The aim was an in-plane stress of 11.28 GPa for VW2N3 (R32), within 1.00 GPa, by varying the biaxial strain in the (0001) plane. Calculations used PET-OMat-S in UPET 0.3.1. Only -2.4, -1.2, +1.2 and +2.4 % are available as settings for the runs.

The run at −1.2 % gives −8.84 GPa. It is known that more stretching needs more tensile stress. The result so far was too low, so the next setting was +2.4 %. This gave 15.36 GPa.

The target lies between the results at −1.2 % and +2.4 %. The next run is at +1.2 %, between the two. It gives 8.10 GPa. No setting met the tolerance. The target of 11.28 GPa lies between the results for +1.2 % and +2.4 %, which are neighbouring settings, but neither result is close enough. The closest is +1.2 %, with 8.10 GPa. A straight line between the two results reaches the target at about +1.7 %.